The aim is the biaxial strain in the (001) plane at which the mean nearest-neighbour distance of MgO (rock salt) comes to 2.080 Å, within 0.002 Å. The runs use r2SCAN in VASP 6.6.1. No setting other than 0, +1, +2 and +3 % can be run.

Run one, at 0 %: 2.097 Å. The opening run, at an extreme setting, gave too high a value. That leaves settings on a single side. Next is +2 %, with a result of 2.074 Å. The target lies between the results at 0 % and +2 %, so the next run is at +1 %. It gives 2.085 Å. No available setting reaches 2.080 Å within tolerance. The target lies between the results for +1 % and +2 %, and +1 % is the closer, at 2.085 Å. A linear estimate places the target at about +1.5 %.